## Finding a wanted formation energy among crystals of space group P6_3mc

I sought, among 9 crystals of space group P6_3mc, a crystal with a formation energy of 0.39 eV/atom within 0.03 eV/atom. The formation energy was computed with LDA in Quantum ESPRESSO, one candidate at a time. The following table summarises the volume per atom of each candidate, taken from calculations carried out earlier.

```
candidate  volume per atom (Å³)
MoTeS                    20.043
Na2SeO                   17.440
TaSiC2                   11.939
ReTeS                    19.691
MoTeSe                   21.586
HfSiC2                   12.713
TiGeC2                   12.172
K5AuAsP                  30.315
GeC                      11.608
```

In earlier results for crystals of space group P6_3mc, the volume per atom and the formation energy have mostly moved in opposite directions, a larger volume per atom going with a lower formation energy. I follow this trend in picking the next candidate.

For MoTeSe, the first candidate, I obtain -0.46 eV/atom.

As the value is too low, I went on to GeC, whose volume per atom of 11.608 Å³ is smaller. The calculation gives 0.38 eV/atom.

With this, I have found the crystal sought. The search took two runs.